We search 10 crystals that contain chromium for a density of 9.1 g/cm³, with a tolerance of 0.2 g/cm³. Candidates are calculated one by one using PBE in CP2K 2026.2. Each candidate's mean atomic mass is already available. The table lists it.

\begin{tabular}{lrr}
\hline
candidate & structure & mean atomic mass (u) \\
\hline
ZrNbCrN3 & Imm2 & 46 \\
Cr3MoN2 & Imm2 & 47 \\
TaVCrC & P-3m1 & 74 \\
CrN & WC type & 33 \\
CrN & I4/mmm & 33 \\
CrP & NiAs type & 41 \\
Cr3Si & Pm-3n & 46 \\
CrTe & rock salt & 90 \\
HfCrNO & R3m & 65 \\
Cr2WB3 & Cmcm & 53 \\
\hline
\end{tabular}

Within crystals that contain chromium, earlier results show that the density is mostly higher when the mean atomic mass is higher. Candidates are chosen with this in mind.

First we calculate ZrNbCrN3: the density is 7.1 g/cm³. This is too low, so the next candidate has a higher mean atomic mass: HfCrNO, with 65 u. It gives 10.3 g/cm³. The last two results, joined by a straight line, point to a mean atomic mass near 58 u. Running Cr2WB3, whose mean atomic mass of 53 u is the nearest among those left, gives 9.7 g/cm³. Since the value is above the target, the next choice is Cr3MoN2, whose mean atomic mass is lower at 47 u. The result is 7.4 g/cm³. This search ends after four runs with no match for the target of 9.1 g/cm³. By the search rule, the mean atomic mass of the wanted crystal should lie between 47 u and 53 u. No candidate left on the list has a mean atomic mass there. The best result so far was that of Cr2WB3, at 9.7 g/cm³.